**Lattice parameter c of ZrHf4N5 (Immm) as a function of share of N replaced by C**

This record follows a search for the share of N replaced by C that brings the lattice parameter c of ZrHf4N5 (Immm) to 16.1581 Å, within 0.0500 Å. All runs used PBEsol in Quantum ESPRESSO. Calculations are available only at the following settings: 0, 20, 80 and 100 %.

The search begins with a run at 20 %. The result is 16.0201 Å. That is too low, and one run alone does not show which way to go, so a second run is made at 0 %. It gives 15.9471 Å. A straight line through the two latest points meets the target at roughly 58 %, so the next run is at the nearest available setting, 80 %. It yields 16.2811 Å. The search ends without a match. Between 20 % and 80 % the result crosses 16.1581 Å, yet both miss the tolerance. 80 % comes closest, giving 16.2811 Å. By linear interpolation, the target would be reached near 52 %.